**Biaxial strain in the (001) plane as a means of setting the density of SnO2 (rutile)**

At which biaxial strain in the (001) plane does the density of SnO2 (rutile) reach 6.842 g/cm³, within 0.006 g/cm³? Calculations with PET-OMat-S+D3(BJ) in UPET are used to answer this. Calculations are available at -1.5, -1, -0.5 and 0 % and at no other settings.

At 0 %, the starting point, the result is 6.717 g/cm³. It is known that stretching a crystal usually lowers its density. Given a value that is too low, the search turns to -0.5 %, where the result is 6.760 g/cm³. A linear estimate from the last two results puts the target near -1.45 %. The closest setting that can be used is -1.5 %, where the result is 6.846 g/cm³. The run at -1.5 % gives 6.846 g/cm³, which meets the target. In all, three runs were needed.